The band gap of BaSn3Pb2O9 (P4/mmm) was to be brought to 1.816 eV, within 0.020 eV, by choosing the strain along [110] under uniaxial stress. Each run used r2SCAN+rVV10 in VASP 6.6.1. All structures were taken from prior relaxations with PBEsol. Runs were possible only at 0, +1.5, +3 and +4.5 %.

At 0 %, the first run gave 2.044 eV. Since the opening run sat at the edge of the available settings and came out too high, only one direction was left to search. +1.5 % followed and returned 1.945 eV. A linear estimate from the last two runs put the target near +3.5 %. The run at +3 %, the closest setting available, gave 1.821 eV. This was close enough to 1.816 eV to end the search. In total it took three runs.